Out of 11 crystals of four elements, the aim was to find one with a mean nearest-neighbour distance of 2.08 Å, allowing 0.02 Å. Candidates were calculated one after another with PBE in Quantum ESPRESSO 7.5.

For every candidate, the mean atomic mass had been known beforehand. The table below gave it.

```
candidate	mean atomic mass (u)
Al2Ga2SbN3 (P3m1)	44.65
LaTiNO2 (Pmma)	46.56
Li4ZnCd3As4 (P-43m)	60.84
Ba2TiSnO6 (Pmm2)	53.72
Cs2Na2TeS (P4mm)	78.58
BaCoSeO (Cmcm)	72.81
MgTa2PbN4 (I-4m2)	81.18
NbGaSn2O6 (P4/mmm)	49.60
Sr2HfRuO6 (I4/m)	55.08
SrZrAl2Ge2 (Imm2)	63.01
ZrHfTi2N4 (R-3m)	52.68
```

The choice was guided by earlier results for crystals of four elements: among them, a higher mean atomic mass mostly came with a larger mean nearest-neighbour distance.

Starting with BaCoSeO, we found a mean nearest-neighbour distance of 2.31 Å. Since the last result was too high, a candidate with a lower mean atomic mass was taken. For SrZrAl2Ge2 (63.01 u), 2.65 Å was obtained. The calculation for SrZrAl2Ge2 moved the result away from the target. The rule of thumb had not held here, so mean atomic mass could not be the whole story, and we went on. Being too high, the result led to the choice of Al2Ga2SbN3, a crystal with a lower mean atomic mass of 44.65 u, which yielded 2.04 Å. A straight line through the last two results put the target at a mean atomic mass of about 45.85 u. Of the remaining candidates, LaTiNO2 came nearest, at 46.56 u, and gave 2.09 Å. The value was close enough to 2.08 Å, and the search stopped with this crystal.